The target is a density of 6.748 g/cm³ for Sr2MgReO6 (Fm-3m), within 0.040 g/cm³. We calculate with PBE in VASP to locate the pressure that gives it. Runs are available at 0, 5, 10 and 20 GPa and at no other setting.

We start at 0 GPa and obtain 6.314 g/cm³. It is known that pressure raises the density. As the present result is too low, the search continues with 10 GPa and finds 6.739 g/cm³. The value is close enough to the target, so the search concludes after two runs.